# Searching crystals of four elements for a chosen bulk modulus

Which of these 8 crystals of four elements reaches a bulk modulus of 146.1 GPa? A miss of up to 4.0 GPa is allowed. We compute the bulk modulus of one candidate after another, using PBE+D3(BJ)-ATM in the unnamed plane-wave code. From earlier calculations we have the volume per atom of all candidates. The table lists them.

```
candidate   structure  volume per atom (Å³)
Al2In2AsP3       Cmm2                  23.4
Ga2In2AsP3       Cmm2                  23.5
ZrTiSe2S2        P3m1                  21.5
Ba2ZrSnO6      P4/mmm                  14.6
AlGaIn2S6       P-6m2                  20.8
AlGaIn2O6       P-6m2                  11.4
Ba2ZrHfO6      P4/mmm                  14.8
AlGaIn2Se6      P-6m2                  24.6
```

We use a rule from earlier results for crystals of four elements. A larger volume per atom usually comes with a lower bulk modulus. This guides the choice.

We begin with ZrTiSe2S2. It gives 36.0 GPa. That is too low. So we pick a crystal with a smaller volume per atom: AlGaIn2O6, whose volume per atom is 11.4 Å³. It gives 182.3 GPa. The last two results, joined by a straight line, point to a volume per atom of roughly 13.9 Å³. Next: Ba2ZrSnO6 (14.6 Å³), result 148.8 GPa. So this crystal is the one sought. We stop here.